The aim is to find the biaxial strain in the (001) plane at which the in-plane stress of PaIr3 (Cu3Au type) reaches -6.385 GPa, within 1.000 GPa. Calculations with PBEsol in the unnamed plane-wave code are used to answer this. Only the settings -2.4, -1.2, +1.2 and +2.4 % were available for the runs.

A first calculation at +1.2 % returns 5.333 GPa. At this point the result is too high. It is known that more stretching needs more tensile stress. This points the search toward -2.4 %, where the value is -12.773 GPa. A linear estimate from the last two results places the target near -1.1 %, so the next run is at -1.2 %, the closest available setting. It yields -6.048 GPa. This is within the tolerance of the target, so the search ends here.